The search covers 11 crystals of space group R-3m for a density of 2.36 g/cm³, within 0.09 g/cm³. Each candidate is run separately with PBE+D3(BJ) in the unnamed plane-wave code.

Below, the mean atomic mass of each candidate, known in advance.

| candidate | mean atomic mass (u) |
|---|---|
| Bi4Te3Se3 | 145.56 |
| HgPbI4 | 152.56 |
| NaBiSe2 | 97.48 |
| InAuBr4 | 105.23 |
| InAuI4 | 136.56 |
| As8Te9 | 102.81 |
| InAuCl4 | 75.60 |
| NiO2 | 30.23 |
| In2Se3 | 93.31 |
| AlP | 28.98 |
| Ta2Mo2O11 | 48.65 |

Among crystals of space group R-3m, those whose mean atomic mass is higher have mostly shown a higher density in earlier results. The search uses this as a guide. First up is Ta2Mo2O11, at 5.14 g/cm³. To come down, the next choice is AlP, whose mean atomic mass of 28.98 u is lower. It gives 2.31 g/cm³. With 2.31 g/cm³, AlP meets the target of 2.36 g/cm³ after two runs.